## Biaxial strain in the (001) plane and the volume per atom of Si5GeN8 (Pm)

The task is to find the biaxial strain in the (001) plane at which the volume per atom of Si5GeN8 (Pm) reaches 10.8 Å³, within 0.1 Å³. PBEsol calculations in VASP provide the answer. We can run calculations only at -3, -2, -1 and 0 %.

The search begins at -1 %, which gives 10.6 Å³.

The current result is too low, and stretching a crystal usually gives it more volume. The search therefore tries 0 % next and obtains 10.8 Å³.

That result meets the tolerance, and the search ends after two runs.